# Crystals that contain gallium: screening by band gap

Target: a band gap of 2.3 eV (within 0.1 eV) among 9 crystals that contain gallium. Candidates are calculated one at a time with PBE0@PBE using GPAW. The geometries were relaxed with PBEsol prior to these calculations.

The candidates and their mean atomic masses, known in advance:

| candidate | structure | mean atomic mass (u) |
|---|---|---|
| LuGaAsP | Pmm2 | 87.65 |
| Al2GaSbAs2 | Imm2 | 65.88 |
| AlGa5As6 | P3m1 | 68.76 |
| BaZrGa2O6 | P4/mmm | 46.40 |
| Li3AlGa2S3O3 | P1 | 27.62 |
| AlGaIn2N4 | I-4 | 47.80 |
| Ga4As3P | Amm2 | 66.83 |
| Al3Ga2InSb6 | Pm | 88.81 |
| SrZrGa2O6 | R32 | 41.43 |

In earlier results for crystals that contain gallium, those whose mean atomic mass is higher mostly have a smaller band gap. The selection follows this rule, restricted to crystals that contain gallium.

AlGaIn2N4 comes first and gives 2.6 eV. The result exceeds the target. Next is Al2GaSbAs2, whose mean atomic mass is higher at 65.88 u, and it gives 2.3 eV. This crystal is the one that was looked for. No further candidates are checked.